## The mean nearest-neighbour distance of LaC2 (I4/mmm) as a function of share of C replaced by B, and where it meets the target

At what share of C replaced by B does the mean nearest-neighbour distance of LaC2 (I4/mmm) come to 1.74 Å, within 0.01 Å? Calculations with SevenNet-0 in SevenNet will settle this. It is worth stating the constraint explicitly: the only settings available for runs are 0, 25, 50, 75 and 100 %.

The first run, at 100 %, gives 1.98 Å. With the first run at one end of the range and its value too high, there is only one direction left to search. 50 % comes next and yields 1.83 Å. From a linear estimate based on the last two runs, the target should lie near 20 %. The run at 25 %, as close as the settings allow, gives 1.77 Å. We are closer, though not yet there. Continuing to 0 %, we find 1.74 Å. The result is close enough to the target of 1.74 Å, and no further runs are needed.